We want to find the biaxial strain in the (001) plane at which the minimum direct gap of TiSiO4 (C2) comes to 3.883 eV, to within 0.010 eV, and use PBEsol calculations in the unnamed code for this purpose. The calculations can only be run at the following settings: -1, 0, +1 and +2 %.

Our first run is at -1 %. It gives 4.055 eV. Since the first run, made at the end of the range, gave a value that was too high, every setting that could lower it lies on the same side. We take 0 % next and find 3.982 eV. Drawing a straight line through the last two results, we expect the target near +1.4 %. We run the closest available setting, +1 %, and obtain 3.888 eV. This is within the tolerance of the target, so the search ends here.